**Target band gap among crystals that contain gallium**

We look among 13 crystals that contain gallium for a band gap of 3.2 eV within 0.1 eV, calculating one candidate after another with r2SCAN in GPAW.

Known mean nearest-neighbour distances of the candidates, from earlier calculations:

```json
[
  {"candidate": "AlGa5N6", "structure": "P3m1", "mean nearest-neighbour distance (Å)": 1.94},
  {"candidate": "GaIn5Sb6", "structure": "P3m1", "mean nearest-neighbour distance (Å)": 2.78},
  {"candidate": "AlGaCu", "structure": "half-Heusler", "mean nearest-neighbour distance (Å)": 2.48},
  {"candidate": "LiGa2Pd", "structure": "P4/mmm", "mean nearest-neighbour distance (Å)": 2.70},
  {"candidate": "AlGaO3", "structure": "R32", "mean nearest-neighbour distance (Å)": 1.90},
  {"candidate": "Al3GaSb4", "structure": "Amm2", "mean nearest-neighbour distance (Å)": 2.66},
  {"candidate": "GaAs", "structure": "rock salt", "mean nearest-neighbour distance (Å)": 2.67},
  {"candidate": "GaInAs2", "structure": "I-42d", "mean nearest-neighbour distance (Å)": 2.51},
  {"candidate": "Ga2AgAsSe2", "structure": "I-4m2", "mean nearest-neighbour distance (Å)": 2.48},
  {"candidate": "AlGaIn2As4", "structure": "Pmm2", "mean nearest-neighbour distance (Å)": 2.52},
  {"candidate": "GaAlN2", "structure": "R3m", "mean nearest-neighbour distance (Å)": 1.91},
  {"candidate": "AlGaIn2O4", "structure": "P-3m1", "mean nearest-neighbour distance (Å)": 2.04},
  {"candidate": "AlGa3", "structure": "Cu3Au type", "mean nearest-neighbour distance (Å)": 2.90}
]
```

The choice is guided by earlier results for crystals that contain gallium: a larger mean nearest-neighbour distance mostly means a smaller band gap. Start with AlGaIn2O4: 0.0 eV. Too low. Next is AlGaO3, whose mean nearest-neighbour distance is smaller (1.90 Å). Result: 4.8 eV. Linear estimate from the last two results: mean nearest-neighbour distance about 1.95 Å. Closest remaining: AlGa5N6 at 1.94 Å, result 2.6 eV. Below the target, so a smaller mean nearest-neighbour distance is needed: GaAlN2, at 1.91 Å, gives 3.2 eV. This is the crystal sought. The search took four runs.